The question for CeNiSn (P6_3/mmc) is at which pressure its density reaches 8.020 g/cm³, within 0.009 g/cm³. We answer it with PET-OMat-S calculations in UPET. It is worth keeping in mind that the runs are limited to a fixed set of settings, namely 0, 0.5, 1 and 1.5 GPa.

At 0 GPa, the starting point, the result is 7.964 g/cm³. Our current result is too low. We know from physics that pressure raises the density. This points to 0.5 GPa as the next setting, and the calculation gives 8.023 g/cm³. This result is close enough to the target of 8.020 g/cm³, and the search stops after two runs.